A crystal with a chosen minimum direct gap among crystals that contain silicon

Among 12 crystals that contain silicon, we look for one with a minimum direct gap of 0.87 eV, within 0.20 eV. Each candidate is calculated in turn with PBE in CP2K 2026.2.

Earlier calculations give the mean nearest-neighbour distance of each candidate:

```
candidate         mean nearest-neighbour distance (Å)
SiPbO4 (P2_1)                                  1.8007
SnSiO4 (Ima2)                                  1.7350
SiGe3 (C2/m)                                   2.4348
HfSiO4 (P2)                                    1.7182
HfSi3O8 (P2/m)                                 1.8327
Si4GeC5 (I-4m2)                                1.9073
Si5Ge2 (R3m)                                   2.3869
HfSi2Ge3 (P3m1)                                2.4655
Si10GeSn (Cm)                                  2.3927
Si3Ge2O10 (Imm2)                               1.6540
Si2GeSnO8 (C2/m)                               1.8434
Si2GeC3 (P3m1)                                 1.8163
```

The choice of candidate follows a pattern seen earlier for crystals that contain silicon. Where the mean nearest-neighbour distance is larger, the minimum direct gap is mostly smaller.

For SiGe3, calculated first, the result is 0.16 eV. This is too low, so a crystal with a smaller mean nearest-neighbour distance is next: Si5Ge2, with 2.3869 Å. It gives 0.91 eV. This result lies within the tolerance, which identifies the crystal being searched for.